Goal: a Young's modulus of 122.91 GPa, within 5.00 GPa, among 12 crystals of space group P6_3/mmc. Candidates are calculated singly with PET-OMAD-S in UPET.

Table: volume per atom for each candidate, taken from earlier calculations.

| candidate | volume per atom (Å³) |
|---|---|
| SrAuSb | 27.23 |
| GaAgO2 | 11.93 |
| BaTaS3 | 22.61 |
| Ag3As | 18.18 |
| KCuP | 22.04 |
| Li3As | 15.74 |
| Pb2Bi | 30.43 |
| Li2CuP | 13.12 |
| HfAlPd2 | 16.54 |
| NaNbS2 | 17.50 |
| NbMoN2 | 10.19 |
| Li2CuAs | 14.59 |

The choice of candidate rests on a trend from earlier results for crystals of space group P6_3/mmc. Those with a larger volume per atom mostly show a lower Young's modulus.

The first candidate is Li2CuP, with a Young's modulus of 111.96 GPa. Below the target: the next choice is GaAgO2, with a smaller volume per atom of 11.93 Å³, giving 124.00 GPa. Its value matches the target of 122.91 GPa within the tolerance, so this is the crystal we were looking for.